# Finding the pressure at which KCdF3 (cubic perovskite) reaches a set mean nearest-neighbour distance

The question is at which pressure the mean nearest-neighbour distance of KCdF3 (cubic perovskite) comes to 2.32 Å, within 0.01 Å. The runs use r2SCAN in VASP 6.6.1. The available settings are 0, 3, 6 and 12 GPa. No other setting can be run.

At 0 GPa, the first run gives 2.38 Å.

The value is too high. We know that pressure usually brings the atoms closer together. So we move to 3 GPa. The result is 2.35 Å.

A linear estimate from the last two runs gives about 6.0 GPa. The run is made at 6 GPa, the nearest setting. Result: 2.32 Å.

The target 2.32 Å is met within the tolerance. The search ends here.